Runs with AM05 in VASP are to find the biaxial strain in the (001) plane at which the maximum atomic spin moment of HfCo2 (cubic Laves) is 0.28 μB, within 0.01 μB. The input structures are PBEsol relaxed structures. Settings other than -1.5, -1, -0.5 and 0 % cannot be run.

At -1 % the result is 0.25 μB.
Too low, and the direction is not yet known, so a second run at -0.5 %: 0.28 μB.
The target of 0.28 μB is met within tolerance, so the search stops here.